The aim is to find, among 11 crystals that contain gadolinium, a crystal with a formation energy of -3.39 eV/atom, accepted within 0.10 eV/atom. Each candidate is calculated separately with MACE-MPA-0, using MACE 0.3.16. The table below lists the volume per atom of each candidate, taken from earlier calculations.

<table>
<tr><th>candidate</th><th>structure</th><th>volume per atom (Å³)</th></tr>
<tr><td>Gd2In</td><td>P6_3/mmc</td><td>28.94</td></tr>
<tr><td>GdYO3</td><td>P3m1</td><td>14.14</td></tr>
<tr><td>Gd4BiSbO4</td><td>P4/mmm</td><td>20.78</td></tr>
<tr><td>Gd3SbC</td><td>Pm-3m</td><td>24.31</td></tr>
<tr><td>GdYAl2O6</td><td>R32</td><td>10.45</td></tr>
<tr><td>GdTaO4</td><td>P2/c</td><td>13.02</td></tr>
<tr><td>GdNbO4</td><td>I4_1/amd</td><td>15.55</td></tr>
<tr><td>LaGdRu6Sn4</td><td>P6/mmm</td><td>19.96</td></tr>
<tr><td>GdScO3</td><td>Pnma</td><td>12.75</td></tr>
<tr><td>GdAuSb2</td><td>P4/nmm</td><td>24.77</td></tr>
<tr><td>Gd4BiSbO4</td><td>Pmmn</td><td>20.72</td></tr>
</table>

Previous results for crystals that contain gadolinium point to a common trend, in which candidates with a larger volume per atom mostly have a higher formation energy. This trend is used to pick the next candidate.

The first calculation is for Gd3SbC. Its formation energy comes out as -0.65 eV/atom. The last result exceeds the target, so GdTaO4 is calculated next, with a smaller volume per atom of 13.02 Å³. It gives -3.41 eV/atom. This crystal is the one that was looked for, so the search ends here.